# Finding a suitable electron affinity among films with (001) faces

The task is to find, among 10 films with (001) faces, a crystal whose electron affinity is 4.42 eV, to within 0.20 eV. Each candidate is calculated in turn with PBEsol in GPAW. Before these calculations, the structures had been relaxed with another method, r2SCAN. The following table shows the band gap of the candidates, as found in earlier calculations.

| candidate | crystal structure | film | band gap (eV) |
|---|---|---|---|
| MgO(001) | – | 8 Å, Mg at the surface | 3.80 |
| SnS2(001) | Fd-3m | 7.8 Å | 0.95 |
| PbO2(001) | rutile | 3.4 Å | 1.26 |
| ZnWO4(001) | P2/c | 12.3 Å | 2.56 |
| AlN(001) | rock salt | 14.2 Å | 3.73 |
| NaReO4(001) | I4_1/a | 8.7 Å | 3.53 |
| GeO2(001) | P4_12_12 | 5.4 Å | 2.38 |
| NaBiF6(001) | Fm-3m | 13.0 Å | 2.80 |
| AgCl(001) | rock salt | 5.5 Å | 1.27 |
| HfSnO4(001) | P2_1/m | 13.6 Å | 2.09 |

Earlier results for films with (001) faces show that those with a larger band gap mostly have a smaller electron affinity, and this guides the choice of candidates.

We begin with NaBiF6(001). Its electron affinity comes out as 6.83 eV.

Too high. MgO(001), with a larger band gap of 3.80 eV, comes next. It yields 1.58 eV.

A straight line through the last two results puts the target at a band gap of about 3.26 eV. Of the remaining candidates, NaReO4(001) comes nearest, with 3.53 eV, and gives 4.55 eV.

This crystal therefore meets the target, and the search stops after three runs.